## The pressure that gives RuGe (P2_13) a chosen mean nearest-neighbour distance

This entry records a search for the pressure at which RuGe (P2_13) attains a mean nearest-neighbour distance of 2.4435 Å to within 0.0006 Å, using r2SCAN in GPAW 26.7.0. For this question the available runs cover 0, 1.5, 3 and 6 GPa only.

At 0 GPa, the starting point, the calculation yields 2.4496 Å. Given that pressure usually brings the atoms closer together, a result that is too high calls for a move toward 3 GPa. The run there gives 2.4438 Å. This result lies within the tolerance, and the search ends.